## A screen of crystals that contain boron for a chosen formation energy

We have 9 crystals that contain boron. We want one whose formation energy is -0.540 eV/atom, give or take 0.040 eV/atom. The formation energy comes from rev-vdW-DF2 calculations in VASP 6.6.1, one crystal after another. Earlier calculations give the mean nearest-neighbour distance of each candidate:

| candidate | structure | mean nearest-neighbour distance (Å) |
|---|---|---|
| BP | P-6m2 | 1.8532 |
| ScAlB2N4 | P3m1 | 1.7235 |
| GaBSb2N4 | Pmm2 | 1.7631 |
| B3SbN4 | Pm | 1.5621 |
| Al3B5N8 | Pm | 1.5247 |
| GaB3Sb2N2 | P3m1 | 1.9622 |
| Ga3B3PN5 | P-6m2 | 1.7528 |
| B4PN3 | P-6m2 | 1.5752 |
| AlGaB2N4 | Pmm2 | 1.6846 |

Earlier results for crystals that contain boron give a useful rule. A larger mean nearest-neighbour distance mostly comes with a higher formation energy. So the mean nearest-neighbour distance guides the choice. We calculate Ga3B3PN5 first. It gives 0.094 eV/atom. Above the target. Next candidate: B3SbN4, with a smaller mean nearest-neighbour distance of 1.5621 Å. Result: -0.542 eV/atom. So the search ends with this crystal, close enough to -0.540 eV/atom.